### The density of Nb4P3C (Pmmm) as a function of pressure

At which pressure does the density of Nb4P3C (Pmmm) come to 7.33 g/cm³, within 0.03 g/cm³? We answer this with PBEsol calculations in VASP. Runs are available at 0, 5, 10, 15 and 20 GPa and at no other setting.

The first run, at 15 GPa, gives 7.17 g/cm³. The value so far is too low. Since pressure raises the density, the search moves to 20 GPa, which gives 7.31 g/cm³. This is within the tolerance, so the search ends.